This entry seeks the share of Al replaced by Sn at which AlP (wurtzite) has a maximum gap near the Fermi level of 2.1 eV. A deviation of 0.1 eV is accepted. The runs use PBE in CP2K 2026.2. The permitted settings are 0, 5.56, 12.5 and 25 %. Runs at other settings are not possible.

At 25 % the result is 0.8 eV.

The first setting tried was the outermost one available. The value it produced was too low. Only one direction is left open. The next run uses 12.5 % and returns 1.1 eV.

The direction was right, the step too short. A run at 5.56 % goes further. The result is 1.5 eV.

More of the same change is needed. At 0 % the value is 2.1 eV.

The result matches the target of 2.1 eV within the tolerance. The search stops after four runs.